Which of 11 crystals that contain zinc has a band gap of 3.110 eV within 0.100 eV? Candidates are calculated one at a time with vdW-DF in SIESTA. Structural relaxation was done separately, with PBE, prior to these calculations. The candidates and their known mean atomic mass values are as follows.

```
candidate	structure	mean atomic mass (u)
MgZn2CdSe2S2	P-42m	61
ZnIr2B2	I4/mmm	94
MgZn2CdS4	P-42m	49
TiZnO3	R-3	32
MgZn5O6	P3m1	37
Zn3Ge3P4Br4	Imm2	61
MgZnTe2	Pmn2_1	86
ZnSiO3	R-3	28
Zn3Ge3P4Cl4	Imm2	49
Y4MgZnSe8	F-43m	77
Mg9Zn2CdO12	C2/m	27
```

For crystals that contain zinc, earlier results show that those with a higher mean atomic mass mostly have a smaller band gap. The next candidate is chosen on this basis.

ZnIr2B2 is calculated first. Its band gap is 0.000 eV. The last value is too low. Moving to a lower mean atomic mass, the next candidate is MgZn5O6, with 37 u. It gives 1.375 eV. The result is below the target, so the next candidate has a lower mean atomic mass: Mg9Zn2CdO12, at 27 u. It gives 3.039 eV. Result accepted: Mg9Zn2CdO12, with 3.039 eV. This meets the target of 3.110 eV after three runs.